The question is which of 13 films with (110) faces that contain ruthenium has a work function of 4.40 eV, within 0.03 eV. The work function is calculated with PBE in GPAW, one candidate after the other. Earlier calculations give the mean nearest-neighbour distance of every candidate. The values are listed below.

```json
[
  {"candidate": "TiRu(110)", "crystal structure": "CsCl type", "film": "6.5 Å", "mean nearest-neighbour distance (Å)": 2.621},
  {"candidate": "NbAlRu2(110)", "crystal structure": "Heusler", "film": "4.4 Å", "mean nearest-neighbour distance (Å)": 2.533},
  {"candidate": "YRuBi(110)", "crystal structure": "half-Heusler", "film": "9.4 Å", "mean nearest-neighbour distance (Å)": 2.729},
  {"candidate": "Ir2Ru5(110)", "crystal structure": "–", "film": "9 Å, Ir at the surface", "mean nearest-neighbour distance (Å)": 2.628},
  {"candidate": "RuOsAs4(110)", "crystal structure": "P2/m", "film": "10.6 Å", "mean nearest-neighbour distance (Å)": 2.426},
  {"candidate": "Al2Ru(110)", "crystal structure": "I4/mmm", "film": "8.9 Å", "mean nearest-neighbour distance (Å)": 2.571},
  {"candidate": "Fe2NiRu(110)", "crystal structure": "–", "film": "8 Å, Ni at the surface", "mean nearest-neighbour distance (Å)": 2.484},
  {"candidate": "Al2CuRu(110)", "crystal structure": "P4/mmm", "film": "6.5 Å", "mean nearest-neighbour distance (Å)": 2.578},
  {"candidate": "HfRu(110)", "crystal structure": "–", "film": "9 Å, Hf at the surface", "mean nearest-neighbour distance (Å)": 2.740},
  {"candidate": "Hf2NiRu(110)", "crystal structure": "Heusler", "film": "9.1 Å", "mean nearest-neighbour distance (Å)": 2.693},
  {"candidate": "NiCuRu(110)", "crystal structure": "I4mm", "film": "3.7 Å", "mean nearest-neighbour distance (Å)": 2.413},
  {"candidate": "Al3NiRu(110)", "crystal structure": "I4mm", "film": "6.5 Å", "mean nearest-neighbour distance (Å)": 2.502},
  {"candidate": "TaAlCoRu(110)", "crystal structure": "P4mm", "film": "6.6 Å", "mean nearest-neighbour distance (Å)": 2.546}
]
```

The choice follows a trend seen in earlier results for films with (110) faces that contain ruthenium. When the mean nearest-neighbour distance is larger, the work function is mostly smaller.

First candidate: Fe2NiRu(110). Result: 4.61 eV. Too high. We pick a candidate with a larger mean nearest-neighbour distance, TaAlCoRu(110) (2.546 Å). The result is 4.68 eV. The result for TaAlCoRu(110) does not follow the rule of thumb. So mean nearest-neighbour distance does not explain everything. The search continues. Since the value is too high, we look for a larger mean nearest-neighbour distance. Ir2Ru5(110) has 2.628 Å. It gives 4.96 eV. The result for Ir2Ru5(110) moved away from the target, against the rule of thumb. So mean nearest-neighbour distance is not all that counts. The search goes on. Since the value exceeds the target, HfRu(110) comes next, with a larger mean nearest-neighbour distance of 2.740 Å. It gives 4.39 eV. This is the one that was looked for. The search stops after four runs.